Using PBEsol in SIESTA, we vary the thickness of a film with (11-20) faces for InAlN2 (P3m1) until its surface energy comes to 1.606 J/m², within 0.007 J/m². We can run the calculations at 5, 6.6, 8.3 and 9.9 Å, and at no other settings.

At 8.3 Å, the first result is 1.589 J/m². This is too low, and one run does not tell us which way to go. A second run at 9.9 Å gives 1.552 J/m². That moved away from the target. We go to the other side instead, to 5 Å, and get 1.755 J/m². The runs at 5 Å and 8.3 Å bracket the target. A run at 6.6 Å, between the two, gives 1.606 J/m². This is within the tolerance, so the search ends here.